This entry seeks the biaxial strain in the (0001) plane at which Al5InN6 (P31m) has a strain normal to the plane of 1.009 %. A deviation of 0.200 % is accepted. The runs use PET-OMAD-S in UPET. Each run must use one of the settings -3, -1.5, +1.5 and +3 %.

At −3 % the result is 1.791 %. It is known that a crystal that is stretched in a plane usually gets thinner across it. The value reached so far is too high. The next run therefore uses +1.5 %. Its result is −0.906 %. By a linear estimate, the target lies near −1.7 %. The next run uses −1.5 %, which is nearest. It gives 0.911 %. The result matches the target of 1.009 % within the tolerance. The search stops after three runs.